Matching a wanted minimum direct gap within crystals of space group Pm

Out of 11 crystals of space group Pm, we want the one with a minimum direct gap of 1.6 eV, within 0.1 eV. Candidates are calculated in turn with GLLB-SC, using GPAW 26.7.0. The atoms sit where a prior rev-vdW-DF2 relaxation put them. This table gives the known mean atomic mass for every candidate.

| candidate | mean atomic mass (u) |
|---|---|
| Ge8TeSe4S3 | 70.0 |
| GePbSeS | 97.7 |
| Sn2BiSb3Te8 | 130.9 |
| Pt4TeSe4S3 | 110.0 |
| Mo4Te5Se3 | 104.9 |
| Ge3SnSe4 | 81.6 |
| ZrPtSe2S2 | 84.7 |
| AlB5As6 | 44.2 |
| Ge4Se3S | 69.9 |
| W2Mo2Te5S3 | 107.8 |
| Mo4Te7Se | 113.0 |

The choice follows a trend seen for crystals of space group Pm. Earlier results show that a higher mean atomic mass mostly comes with a smaller minimum direct gap.

For Mo4Te5Se3, the first candidate, the minimum direct gap is 1.2 eV. Since that is too low, we choose Ge3SnSe4, with a lower mean atomic mass of 81.6 u, and obtain 1.4 eV. That is too low, so the next pick has a lower mean atomic mass: Ge4Se3S, at 69.9 u. It gives 1.6 eV. So this crystal is the one we were looking for.